The goal is a volume per atom of 14.642 Å³, within 0.900 Å³, found among 9 crystals of space group I-43d. The volume per atom of each candidate is calculated in turn with MACE-MPA-0 in MACE. The table below gives the mean atomic mass of each candidate, which is known beforehand.

```json
[
  {"candidate": "La4Sn3", "mean atomic mass (u)": 130.25},
  {"candidate": "In4Si3O12", "mean atomic mass (u)": 38.71},
  {"candidate": "Ge3N4", "mean atomic mass (u)": 39.13},
  {"candidate": "La4Rh3", "mean atomic mass (u)": 123.48},
  {"candidate": "La3Au3As4", "mean atomic mass (u)": 130.73},
  {"candidate": "La4Pb3", "mean atomic mass (u)": 168.18},
  {"candidate": "La2C3", "mean atomic mass (u)": 62.77},
  {"candidate": "Si3Bi4O12", "mean atomic mass (u)": 58.53},
  {"candidate": "Ba4Bi3", "mean atomic mass (u)": 168.04}
]
```

For crystals of space group I-43d, the mean atomic mass and the volume per atom have mostly risen together in earlier results. So we pick candidates with that in mind.

For La3Au3As4, the first candidate, the calculation gives 24.285 Å³.

The result is too high. We move to La2C3, whose mean atomic mass is lower at 62.77 u, and get 17.244 Å³.

The last result sits above the target. Next comes Si3Bi4O12, with its lower mean atomic mass of 58.53 u, and it gives 14.931 Å³.

That matches 14.642 Å³ within the tolerance, so this is our crystal.